The aim is a density of 6.27 g/cm³ for AlGa2In3N6 (P31m), with a tolerance of 0.01 g/cm³. The required strain along [0001] under uniaxial stress is located by a series of PBEsol calculations in VASP. The settings considered here are restricted to -3, -1.5, 0, +1.5 and +3 %.

A first calculation at 0 % gives 6.22 g/cm³.

It is known that stretching a crystal usually lowers its density. With the current value too low, the calculation was therefore repeated at −1.5 %, which yielded 6.27 g/cm³.

With this value, the target of 6.27 g/cm³ is met within the tolerance, so the search was ended after two runs.